Which of the crystals that contain silicon reaches a given band gap

This part of the data set asks which of 8 crystals that contain silicon has a band gap of 4.570 eV, within 0.100 eV. The band gap is calculated for one candidate at a time with PBE+D3 in GPAW. Before these calculations, all structures were relaxed with a different method, PBE. The table below lists the mean atomic mass of each candidate, which was known before the search began.

```
candidate        mean atomic mass (u)
Si5GeC4 (I-4)                      26
Si2GeO6 (C2)                       25
Si2SnO6 (C2)                       30
SiO2 (P3_121)                      20
MgSiP2 (I-42d)                     29
Si4GeSnO12 (C2)                    28
CdSiSbN (P3m1)                     69
Si2SnO6 (C222)                     30
```

Among crystals that contain silicon, earlier results suggest that the band gap mostly falls as the mean atomic mass rises. The search uses this to choose the next candidate.

1. First, MgSiP2 is calculated. Its band gap is 1.407 eV.
2. Too low, so the next choice is Si2GeO6, whose mean atomic mass is lower (25 u). The result is 4.586 eV.

It matches the target of 4.570 eV, so the search ends here.